We look for the pressure that brings the lattice parameter a of FeSi (P2_13) to 4.3578 Å, to within 0.0040 Å, with LDA calculations run in GPAW 26.7.0. You can run the calculation at 0, 4, 8, 12 and 16 GPa, but at no other setting.

We start at 0 GPa and obtain 4.3784 Å. The value so far is too high. Since pressure usually shortens the lattice parameters, the next setting is 8 GPa, which gives 4.3357 Å. A straight line through the last two results points to roughly 3.9 GPa. We take 4 GPa, the nearest setting available, and get 4.3563 Å. The result is close enough to 4.3578 Å, and the search ends here.